For Hf3N4 (I-43d), an electronic permittivity of 7.341 is wanted, within 0.100. The share of Hf replaced by Ge that gives it is found from PBEsol calculations in the unnamed code. No settings other than 33.3, 66.7, 83.3 and 100 % can be used for the runs.

At 33.3 %, a first value of 7.787 is obtained. Too high a value was returned by the first run. That run had been made at an extreme setting. For this reason the remaining candidates all lie on one side, and 83.3 % is taken next. The result is 6.259. Between 33.3 % and 83.3 %, the target is crossed. Next, 66.7 % is chosen. The result is 7.320. With this, the tolerance is met after three runs. No further runs are made. Interpolated between runs, the exact value 7.341 would lie at about 65.2 %.